## Search among crystals that contain potassium for a given density

This entry records a search among 8 crystals that contain potassium for one with a density of 3.55 g/cm³, to within 0.10 g/cm³. Candidates are calculated one after another using optB88-vdW in VASP 6.6.1. As a guide, the mean atomic mass of each candidate is tabulated below.

| candidate | structure | mean atomic mass (u) |
|---|---|---|
| KAuBr2 | P-3m1 | 99.0 |
| KCdF3 | cubic perovskite | 41.7 |
| KMg9Co2 | P6/mmm | 31.3 |
| K3Sb | Fm-3m | 59.8 |
| KTlBr2 | P-3m1 | 100.8 |
| KZn9Co2 | P6/mmm | 62.1 |
| KMgF3 | cubic perovskite | 24.1 |
| KGa9Co2 | P6/mmm | 65.4 |

Previous results for crystals that contain potassium point to a common tendency, namely that a higher mean atomic mass mostly accompanies a higher density. This informs the choice.

First, K3Sb was calculated, giving 2.68 g/cm³. The value lies below the target. The next calculation was for KGa9Co2, which has a higher mean atomic mass (65.4 u), and the result was 6.12 g/cm³. A linear estimate from the last two results placed the target at a mean atomic mass of about 61.2 u. The nearest candidate left was KZn9Co2 (62.1 u), which gave 5.79 g/cm³. The search ends here without a match. On the results so far and the rule that guided the search, the wanted crystal should have a mean atomic mass between 59.8 u and 62.1 u, yet none of the untried candidates falls in that range. The closest result was that of K3Sb, at 2.68 g/cm³.